The question was which share of Te replaced by Se brings the density of Mg5HgTe5S (Cm) to 4.26 g/cm³, give or take 0.02 g/cm³. I answered it with PBEsol runs in VASP 6.6.1. We can only run it at 0, 40, 60, 80 and 100 %.

The first run, at 0 %, gave 4.36 g/cm³. The value from the first run was too high, and that run already used an extreme setting. So the search can only go one way. 40 % comes next and gives 4.25 g/cm³. This lies within the tolerance of the target. The search took two runs.